The aim is to find, among 14 crystals that contain lead, one whose formation energy equals -2.66 eV/atom within 0.10 eV/atom. Candidates are calculated one at a time with SevenNet-0, using SevenNet. The mean atomic mass, known beforehand for all candidates, is given in the table below.

| candidate | structure | mean atomic mass (u) |
|---|---|---|
| Si3Sn6Pb | Cm | 100.4 |
| PbTiO3 | Amm2 | 60.6 |
| HfTi2NbPb4O12 | Amm2 | 69.4 |
| HfPb4O6 | R-3c | 100.3 |
| Ba3Nb2PbO9 | P6_3/mmc | 63.3 |
| LaPb3 | Cu3Au type | 190.1 |
| SiGeSnPb | Pmm2 | 106.7 |
| PbF2 | fluorite | 81.7 |
| CaZr2PbO6 | P4/mmm | 52.6 |
| YPbPS | P4/mmm | 89.8 |
| La4SnPb3O4 | I4mm | 113.3 |
| Si3GeSn3Pb2C3 | Cm | 80.3 |
| PbSO3 | P2_1/m | 57.5 |
| GePb4C3 | P-43m | 117.2 |

Earlier results for crystals that contain lead show that those with a higher mean atomic mass mostly have a higher formation energy. This guides the choice of candidates.

1. SiGeSnPb is calculated first and gives a formation energy of 0.27 eV/atom.
2. Being above the target, the result calls for a lower mean atomic mass. The next candidate, PbSO3 at 57.5 u, gives -1.34 eV/atom.
3. To lower the result, we select CaZr2PbO6, with a lower mean atomic mass of 52.6 u. Its value is -2.76 eV/atom.

It is the crystal that was looked for, and the search ends here.